**Finding the biaxial strain in its plane at which TaTeS (single layer) reached a chosen maximum zone-centre phonon frequency without LO shift**

Using PBE in GPAW 26.7.0, we searched for the biaxial strain in its plane at which the maximum zone-centre phonon frequency without LO shift of TaTeS (single layer) came to 314.9 cm⁻¹, within 1.0 cm⁻¹. Calculations could be done only for the settings 0, +1, +2 and +4 %, and no values between or beyond these were available.

At +2 %, the first calculation gave 308.2 cm⁻¹.

The value was below the target. Since one run could not show the direction, a second run was made at +1 %, which gave 314.4 cm⁻¹. Since this lay within the tolerance, no further runs were needed, and two runs had been made in total.